For TaWTe2Se2 (P3m1) we set out to find the biaxial strain in the (0001) plane at which its volume per atom reaches 22.084 Å³, within 0.050 Å³, by calculation with PBE+D3(BJ) in VASP 6.6.1. Our runs are restricted to -1.5, -0.75, 0, +0.75 and +1.5 %, which means any answer must come from among these points.

Our starting point was 0 %, where the calculation gave 22.611 Å³.
The value obtained so far was too high, and since stretching a crystal usually gives it more volume, the search moved to -1.5 %, which gave 22.111 Å³.
Since this is within the tolerance, the search was complete.